The question for NaAuRe2O8 (I-4) is at which pressure its lattice parameter c reaches 11.03 Å, within 0.01 Å. I am answering it with PET-OMAD-S calculations in UPET 0.3.1. Runs are possible only at 0, 1.5, 3, 4.5 and 6 GPa, so the answer has to come from these settings.

My first calculation was at 0 GPa. The result is 11.23 Å. The value so far was too high. Since pressure usually shortens the lattice parameters, I moved to 1.5 GPa, on the side this points to, and obtained 11.21 Å.

The direction was right, but the step was too short. The next run, further on at 3 GPa, gives 11.16 Å. On a linear estimate through the last two runs, the target lies at about 6.9 GPa. I used 6 GPa, the nearest available, and obtained 11.03 Å. That is close enough to the target of 11.03 Å, and the search ends here.